The effective electron mass of HfO2 (P2_1/c) depends on the strain along [010] under uniaxial stress. The setting at which it reaches 1.39 mₑ, within 0.01 mₑ, is located here by calculations with r2SCAN in the unnamed code. Before these calculations, the structures were relaxed with a different method, PBE. Calculations can be performed only at the following settings: 0, +0.8, +1.6 and +2.4 %.

A first calculation at 0 % yields 1.51 mₑ. A value that is too high at the extreme setting used first confines the search to one side. Accordingly, the next run is made at +0.8 % and gives 1.39 mₑ. It agrees with the target of 1.39 mₑ within the tolerance, which concludes the search.